For Si (Cmcm), we search for the pressure that gives a minimum direct gap of 0.458 eV, within 0.009 eV, using PBE as implemented in VASP 6.6.1. We compute this quantity only at 0, 2, 4, 6 and 8 GPa.

At 0 GPa, the calculation yields 0.592 eV.

The search starts at one end of the range, where the value turns out too high. The remaining settings all lie on one side, and the run with 4 GPa returns 0.499 eV.

A straight line through the last two runs reaches the target at about 5.8 GPa. The nearest available setting, 6 GPa, gives 0.457 eV.

This run satisfies the tolerance and completes the search.